Search among crystals that contain hafnium for a wanted mean nearest-neighbour distance

The question was which of 14 crystals that contain hafnium would give a mean nearest-neighbour distance of 2.8067 Å, with a tolerance of 0.0500 Å. Candidates were calculated one after the other with PBE in VASP 6.6.1.

For all candidates, the mean atomic mass was available in advance, as listed in the following table.

| candidate | structure | mean atomic mass (u) |
|---|---|---|
| ZrHfSi2O8 | Pm | 38 |
| Hf2SiGeO8 | C222 | 49 |
| ZrHfGe2 | Pmmm | 104 |
| ZrHf2O6 | Immm | 60 |
| Hf3Ti2Ta3 | Pmmm | 147 |
| MgHf | WC type | 101 |
| CaLa2Hf | P-3m1 | 124 |
| Hf2SiSnO8 | P2 | 53 |
| Zr2HfTi3H6 | Pm | 43 |
| Y2HfGeO7 | Cm | 49 |
| ZrHfIn2Si2 | P-3m1 | 93 |
| HfTa2C3 | Immm | 96 |
| HfV2H4 | I4_1/a | 41 |
| SrHfRu2Ge2 | Pmn2_1 | 102 |

We used a trend seen in earlier results for crystals that contain hafnium: a higher mean atomic mass mostly went with a larger mean nearest-neighbour distance.

The calculation for the first candidate, ZrHfSi2O8, gave 1.7468 Å. Because the last result was too low, ZrHfGe2, with a higher mean atomic mass of 104 u, was calculated next and gave 2.7576 Å. That result matched 2.8067 Å within the tolerance, so the search stopped after two runs.